In this example we had 11 crystals that contain gallium and wanted to find one with a band gap of 2.5 eV, within 0.1 eV. We calculated the band gap with revPBE in FLEUR MaX-R8.1, one candidate at a time. The structures used here came from an earlier relaxation with PBEsol.

To guide the search, we used the mean atomic mass, which was already known for all candidates. The table below gives it.

| candidate | mean atomic mass (u) |
|---|---|
| GaAlN2 (R-3m) | 31.18 |
| AlGaIn2Sb4 (I-4) | 101.67 |
| GaInCdO4 (R3m) | 51.56 |
| Ga2SbP (P4/mmm) | 73.05 |
| GaInSb2 (Cm) | 107.02 |
| Ga2Au (antifluorite) | 112.14 |
| Al2Ga3InN6 (P3m1) | 38.50 |
| GaP (zinc blende) | 50.35 |
| GaInSb2 (P-4m2) | 107.02 |
| InGaZnO4 (R3m) | 44.85 |
| GaInBi2 (P-4m2) | 150.63 |

Our choice was guided by earlier results for crystals that contain gallium. In those, a higher mean atomic mass had mostly come with a smaller band gap.

Our first calculation was for GaInBi2, which gave 0.0 eV.

The last value was too low, so we looked for a lower mean atomic mass. With 38.50 u, Al2Ga3InN6 fit, and it gave 1.0 eV.

The result was below the target. We therefore picked GaAlN2, with a lower mean atomic mass of 31.18 u, and got 2.5 eV.

With 2.5 eV, GaAlN2 reached the target, so we stopped after three runs.